The task is to find, among 10 crystals that contain vanadium, one with a volume per atom of 14.17 Å³, to within 0.30 Å³. Each candidate needs its own PET-OMat-S calculation in UPET.

The table below lists the mean atomic mass of every candidate, which is already known.

```
candidate    structure  mean atomic mass (u)
V2CoNiSi2          R3m                  45.9
Ti3V3Al2C4        P3m1                  33.2
Ca2TaVO6        P4/mmm                  40.8
MgVPBr          P4/mmm                  46.5
VAu7             Fm-3m                 178.7
Ca2VMnO6        P4/mmm                  28.2
VB2             P6/mmm                  24.2
V3W              Fm-3m                  84.2
V3Pd        Cu3Au type                  64.8
ZrV4N5            R-3m                  36.5
```

We pick candidates with a simple rule that holds for crystals that contain vanadium: a higher mean atomic mass usually comes with a larger volume per atom.

The search begins with ZrV4N5. The calculation yields a volume per atom of 9.43 Å³. The value is too low. Next is V3W, whose mean atomic mass of 84.2 u is higher, and the result is 14.09 Å³. The value is close enough to 14.17 Å³, so this crystal is the answer.